We search 8 crystals that contain sulfur for an effective electron mass of 0.333 mₑ, allowing 0.005 mₑ. One candidate at a time is calculated with mTASK in VASP 6.6.1. All calculations start from structures that had been relaxed with HSE06. Earlier calculations give the band gap of each candidate:

\begin{tabular}{lr}
\hline
candidate & band gap (eV) \\
\hline
ZnS (wurtzite) & 4.143 \\
NaAlHg2S4 (I-42m) & 2.178 \\
ZnAlPS (R3m) & 3.658 \\
CdS (zinc blende) & 2.909 \\
Mg4GaInAg2S8 (Amm2) & 3.709 \\
MgS (wurtzite) & 6.846 \\
AlAuHg2S4 (I-42m) & 0.976 \\
AlAgHg2S4 (I-42m) & 1.608 \\
\hline
\end{tabular}

Among crystals that contain sulfur, a larger band gap mostly goes with a larger effective electron mass, as earlier results show. The search uses this to pick candidates.

1. The first candidate is NaAlHg2S4, with an effective electron mass of 0.233 mₑ.
2. Below the target: the next choice is ZnS, with a larger band gap of 4.143 eV, giving 0.242 mₑ.
3. Too low, so we move to a larger band gap. For MgS, with 6.846 eV, the result is 0.330 mₑ.

This crystal is the one sought, and the search ends.